Which of 11 crystals of four elements reaches a band gap of 2.166 eV, within 0.100 eV? We answer this with r2SCAN in VASP, calculating one candidate at a time. A prior relaxation with PBE provides the crystal structures for these calculations. We already know the mean atomic mass of every candidate, as the following table shows.

```
candidate   structure  mean atomic mass (u)
CaCuSO           Pmmm                    38
ScAlCu2O4       P-3m1                    33
Ga2InBN4           Cm                    40
MnCo2RuPb2      P-3m1                   115
Sr2HfPbO6        I4/m                    66
Al2GaB2N5         R3m                    22
HfTaWC3          I4mm                    97
GaIn2As2N        Imm2                    77
ScAlGaN3         Imm2                    31
CaCdAsCl        P-6m2                    66
ScTaGe3Pb          C2                   108
```

The search draws on a trend from earlier results: crystals of four elements with a higher mean atomic mass mostly have a smaller band gap. The first candidate is ScTaGe3Pb, with a band gap of 0.000 eV. Since the value is too low, we move to a lower mean atomic mass and calculate Ga2InBN4 (40 u), which yields 1.436 eV. The result falls short of the target. We pick ScAlGaN3, with a lower mean atomic mass of 31 u, and obtain 2.108 eV. With this result inside the tolerance, the search is complete.